The target is a volume per atom of 23.63 Å³ ± 0.03 Å³ for Zn3Bi2S2Cl8 (C2/m). The required biaxial strain in the (001) plane is found from MACE-MPA-0+D3(BJ) runs in MACE. The accessible settings are restricted to -1.5, -1, -0.5 and 0 %.

A first calculation at 0 % yields 23.70 Å³.

The value is too high. Since stretching a crystal usually gives it more volume, the next setting is -0.5 %, which gives 23.57 Å³. No available setting reaches the target of 23.63 Å³ within tolerance. The results for the neighbours -0.5 % and 0 % lie on either side, with -0.5 % closest at 23.57 Å³. A straight line between them meets the target at about -0.27 %.